We want to find the biaxial strain in the (001) plane at which the density of TaAlCoRu (P4mm) comes to 11.10 g/cm³, to within 0.02 g/cm³, and use PBEsol calculations in the unnamed plane-wave code for this purpose. Runs exist for -0.75, 0, +0.75 and +1.5 % and for no other settings, so the question has to be answered on this grid.

A first calculation at 0 % yields 11.21 g/cm³.

As stretching a crystal usually lowers its density, and the present value is too high, the search moves towards +0.75 %. With this setting we obtain 11.10 g/cm³.

This is within the tolerance of the target, so the search ends here.